Sought is the biaxial strain in the (001) plane at which Sr2MnHgO4 (P4/mmm) has a band gap of 0.312 eV, within 0.020 eV. Calculations with PBE in CP2K 2026.2 are used. Results can be obtained at 0, +1.5, +3 and +4.5 % and at no intermediate or additional settings.

Starting at 0 %, the result is 0.627 eV. With the end of the range already tried and found too high, the remaining settings all lay on one side. Of these, +1.5 % was chosen next. It gave 0.598 eV. Continuing in the same direction, a run at +3 % gives 0.452 eV. A linear estimate from the last two runs puts the target near +4.4 %. At +4.5 %, the closest setting available, 0.321 eV is obtained. Since the target is reached within the tolerance, the search is complete.